The question addressed here is what biaxial strain in the (11-20) plane gives NaTaN2 (R-3m) a Poisson's ratio of 0.2169, to within 0.0005. Each step is a calculation with PBEsol, carried out in Quantum ESPRESSO 7.5. The available settings are limited to -2.4, -1.6, -0.8 and 0 %.

Run 1 is at -0.8 % and gives 0.2152. This is too low, and a single run does not show which direction to take, so a second run is made at 0 %. It gives 0.2126. On a straight-line estimate the target falls at about -1.32 %, so the next run is at the nearest setting, -1.6 %. It gives 0.2179. The search ends without a match. The target of 0.2169 lies between the results for -1.6 % and -0.8 %, which are neighbours among the available settings, yet both are outside the tolerance. -1.6 % comes closest with 0.2179. Interpolating linearly gives roughly -1.30 %.